Locating the biaxial strain in the (001) plane at which CdTe (zinc blende) attains a required volume per atom

At which biaxial strain in the (001) plane does the volume per atom of CdTe (zinc blende) come to 34.329 Å³ within 0.020 Å³? This was determined from a series of PBEsol calculations performed with VASP 6.6.1. Runs are available at 0, +0.5, +1 and +1.5 % and at no other settings.

At 0 %, the calculated value is 34.222 Å³.

Given that stretching a crystal usually gives it more volume, and that the value found so far is too low, the search continues at +0.5 %. The result there is 34.329 Å³. This meets the target within the tolerance, and the search is therefore complete.